Finding a crystal with a chosen band gap among crystals that contain aluminium

Out of 10 crystals that contain aluminium, we look for one with a band gap of 3.6 eV, within 0.1 eV, and compute the band gap one candidate at a time with rSCAN in VASP.

Here is the mean atomic mass for all the candidates, known before we begin:

\begin{tabular}{lr}
\hline
candidate & mean atomic mass (u) \\
\hline
Al2GaInP4 (R3m) & 45.30 \\
Ca2TaAlO6 (P4/mmm) & 38.41 \\
Al3Ga3In2N8 (Pm) & 39.49 \\
Al4GaIr5 (P4/mmm) & 113.88 \\
Al2AsP (R3m) & 39.96 \\
AlSb (wurtzite) & 74.37 \\
Al5CuRh2 (Pm) & 50.53 \\
ScAlN2 (P3m1) & 24.99 \\
LiAl2Ir (Heusler) & 63.28 \\
Al5As2P3 (I-4m2) & 37.77 \\
\hline
\end{tabular}

Here the mean atomic mass helps us. For crystals that contain aluminium, earlier results show that a higher mean atomic mass mostly means a smaller band gap, so we pick candidates accordingly. We begin with Al2GaInP4 and get 1.5 eV. Since we're below the target, we try ScAlN2, with its lower mean atomic mass of 24.99 u. It gives 3.6 eV. That matches what we want, so this crystal is our answer.